## Matching a wanted transverse speed of sound within crystals that contain nickel

Using PBEsol in GPAW 26.7.0, we calculate the transverse speed of sound of 13 crystals that contain nickel one after the other until one of them comes within 0.1 km/s of 2.6 km/s. We start from results that are already available. Earlier calculations give the following values of mean nearest-neighbour distance for the candidates.

```
candidate         structure  mean nearest-neighbour distance (Å)
NiW3             Cu3Au type                               2.7307
LuNiSb         half-Heusler                               2.6736
ScNi3            Cu3Au type                               2.5838
MnNiSb         half-Heusler                               2.5183
AlNiRh                 P3m1                               2.4705
TiNiSi         half-Heusler                               2.3904
MnFeNi                 P3m1                               2.3778
Al2NiCu              P4/mmm                               2.5017
TiAlNi2             Heusler                               2.5253
FeNi3            Cu3Au type                               2.4712
FeNi                 P4/mmm                               2.4758
Ta2Al3Ni           P6_3/mmc                               2.5684
KNiF3      cubic perovskite                               2.1671
```

In crystals that contain nickel, as earlier results show, the transverse speed of sound mostly decreases as the mean nearest-neighbour distance becomes larger. This served as our guide in the search.

1. The first candidate is AlNiRh, and its transverse speed of sound comes out as 3.3 km/s.
2. Too high, so we move to a larger mean nearest-neighbour distance. The candidate LuNiSb has 2.6736 Å and gives 2.6 km/s.

This crystal is the one the search was after. Finding it took two runs in total.